This section describes how I searched for the pressure at which the lattice parameter c of Cs2Se (P6_3/mmc) equals 7.5576 Å within 0.0200 Å, with calculations at the r2SCAN level in VASP. Only 0, 0.5, 1 and 2 GPa can be used as settings.

A first run at 1 GPa results in 7.7340 Å.

The value so far is too high. Since pressure usually shortens the lattice parameters, I moved to 2 GPa, which gave 7.5688 Å.

This falls within the tolerance, which ends the search after two runs.